### The number of layers at which WTe2 (P6_3/mmc) attains a given minimum direct gap

A search was made for the number of layers at which the minimum direct gap of WTe2 (P6_3/mmc) equals 1.54 eV to within 0.01 eV, using HSE06@PBE as implemented in GPAW. The underlying structures are those obtained from an earlier relaxation with rev-vdW-DF2. Only the settings 1, 2, 3 and 4 layers can be examined, as the runs are restricted to these values.

A first run at 2 layers produces 1.59 eV. The value is too high, but the direction of the required change is not yet known. A calculation at 1 layer gives 1.66 eV. A step in the opposite direction, to 3 layers, yields 1.56 eV. The previous step fell short of the target, so the setting was taken further, to 4 layers, where the value is 1.54 eV. That result falls within the tolerance, which brought the search to an end.

The complete series of runs, in the order in which it was carried out, is given in the following table.

| layers | minimum direct gap (eV) |
|---|---|
| 2 | 1.59 |
| 1 | 1.66 |
| 3 | 1.56 |
| 4 | 1.54 |